**Search among crystals of space group F-43m for a specified band gap**

Among 11 crystals of space group F-43m, a crystal with a band gap of 2.430 eV (tolerance 0.100 eV) is sought. Candidates are calculated one after the other with LDA using ABINIT 10.8.3. The crystal structures were relaxed beforehand with PBEsol.

Each candidate is listed with its mean atomic mass, which is known beforehand.

```
candidate   mean atomic mass (u)
BaSrZrHfO6                    59
KBaHfNbO6                     54
KBaNbPbO6                     57
BaNaZrNbO6                    44
CsRbSnCl6                     61
TaVRuW                       129
KBaNbSnO6                     48
TiTaRuW                      128
TaNbRuW                      140
BaTeO4                        55
TaRuWMo                      140
```

Earlier results for crystals of space group F-43m show that a higher mean atomic mass mostly goes with a smaller band gap. This is used to guide the choice of candidates. A first calculation is made for KBaNbSnO6, giving 3.123 eV. Since the result is too high, a higher mean atomic mass is required. The candidate BaSrZrHfO6 (59 u) gives 3.377 eV. With BaSrZrHfO6, the distance to the target increases, so the mean atomic mass cannot be the only relevant quantity. The search is carried on. Since the result is too high, a higher mean atomic mass is required. The candidate TiTaRuW (128 u) gives 0.000 eV. As the value lies below the target, CsRbSnCl6 is selected, having a lower mean atomic mass of 61 u. It gives 2.333 eV. The target, 2.430 eV, is met by this crystal, which is therefore the one sought.